The search concerns YGaN2 (P-4m2): which biaxial strain in the (001) plane gives a band gap of 0.43 eV, within 0.01 eV? It is carried out with PBE in VASP 6.6.1. Only the settings -3, -2, -1 and 0 % can be used for runs.

First, 0 % is tried, giving 0.39 eV. The result from the first run, made at one end of the settings, is too low. The search is thus confined to one side, and -1 % follows. The value obtained is 0.43 eV. The target of 0.43 eV is met within the tolerance. The search is complete after two runs.